Which biaxial strain in the (0001) plane brings the mean nearest-neighbour distance of Ir (hcp) to 2.6859 Å, within 0.0040 Å? The answer is sought with MEAM in LAMMPS. Calculations are available only at the following settings: -3, -2, -1 and 0 %.

At -3 %, the result is 2.6295 Å. The value so far is too low. Since stretching a crystal usually moves its atoms apart, the next run moves to -1 %, which gives 2.6837 Å. That falls within the tolerance, which ends the search. It took two runs in total.